At which pressure does Al4Te2SeS (P3m1) attain a volume per atom of 25.05 Å³, within 0.20 Å³? MACE-MPA-0+D3(BJ) calculations in MACE 0.3.16 address this. Runs are available at 0, 2, 4 and 8 GPa and at no intermediate values.

The first run, at 0 GPa, gives 26.38 Å³. At this stage the result is too high. It is known that pressure lowers the volume per atom. The search therefore moves to 2 GPa, which yields 24.95 Å³. This value is within the tolerance, and the search stops here after two runs. Exactly 25.05 Å³ corresponds, by interpolation, to roughly 1.86 GPa.